For GaS (R-3m), we look for the biaxial strain in the (0001) plane that gives a volume per atom of 22.112 Å³ within 0.070 Å³, using PBE+D3(BJ) calculations in the unnamed plane-wave code. We restrict the calculations to the settings -2.4, -1.2, 0, +1.2 and +2.4 %, since the setup admits no others.

We begin with a run at 0 %. It gives 21.584 Å³. The current value is too low. Since stretching a crystal usually gives it more volume, the search moves to +1.2 %, which gives 21.963 Å³. Since the last step helps but does not reach the target, we move on to +2.4 % and find 22.333 Å³. The search ends without a match. Settings +1.2 % and +2.4 % sit next to each other and their results enclose 22.112 Å³, yet both miss the tolerance. The nearer one is +1.2 % at 21.963 Å³. Interpolating linearly between them gives roughly +1.7 %.